Matching a given minimum direct gap among crystals that contain gallium

The aim is to find which of 9 crystals that contain gallium has a minimum direct gap of 0.30 eV, within 0.05 eV. The minimum direct gap is calculated for one candidate at a time with revTPSS in VASP 6.6.1. Before these calculations, the structures had been relaxed with PBEsol. The following table gives the known mean atomic mass of every candidate.

| candidate | structure | mean atomic mass (u) |
|---|---|---|
| AlGa2AsP2 | I-4m2 | 51 |
| GaAgSe2 | I-42d | 84 |
| AlGaIn2As4 | Pm | 78 |
| AlGaIn2Sb4 | Pmm2 | 102 |
| VGaS4 | Cmcm | 41 |
| Ga5As2P3 | R3m | 59 |
| GaAs | zinc blende | 72 |
| Al3GaIn2N6 | Cm | 39 |
| GaInO3 | R3c | 47 |

In selecting candidates, use was made of the observation that crystals that contain gallium with a higher mean atomic mass mostly have a smaller minimum direct gap, according to earlier results.

The search begins with Al3GaIn2N6, which gives 1.61 eV.

The value exceeds the target. The next candidate therefore has a higher mean atomic mass: GaAgSe2, at 84 u, which gives 0.44 eV.

This result is too high, so a crystal with a higher mean atomic mass is taken next: AlGaIn2Sb4, with 102 u. It gives 0.29 eV.

This crystal is therefore the one sought.